This workflow searches 10 crystals of space group Pnnm for a lattice parameter a of 4.632 Å, accepting results within 0.050 Å. Each candidate is calculated in turn with LDA in GPAW.

The table below gives the known mean atomic mass of every candidate.

```
candidate  mean atomic mass (u)
FeAs2                      68.6
OsSb2                     144.6
RuAs2                      83.6
RuB4                       28.9
FeP2                       39.3
CuSe2                      73.8
OsAs2                     113.4
OsP2                       84.1
CrB4                       19.0
MnCrTe2                    90.5
```

The choice of candidate is guided by earlier results for crystals of space group Pnnm: in these, the mean atomic mass and lattice parameter a mostly rise together, so a higher mean atomic mass points to a larger lattice parameter a. We begin with OsAs2, which gives 5.389 Å. Too high. The next choice is RuB4, whose mean atomic mass of 28.9 u is lower, and it yields 4.700 Å. Drawing a straight line through the two most recent results points to a mean atomic mass near 20.6 u. We therefore try CrB4 (19.0 u) and obtain 4.649 Å. This is the crystal the search was looking for, so it ends here.